Using VASP 6.6.1 with PBEsol, runs for KNaTiO3 (C2/c) at different values of strain along [010] under uniaxial stress are made until the density comes within 0.005 g/cm³ of 3.098 g/cm³. Available settings for the runs: -3, -1.5, 0, +1.5 and +3 %, and no others.

At +1.5 %, the first calculation returns 3.049 g/cm³.

Because stretching a crystal usually lowers its density, a value that is too low means stepping toward -1.5 %. Result: 3.097 g/cm³.

Close enough to 3.098 g/cm³. Done after two runs.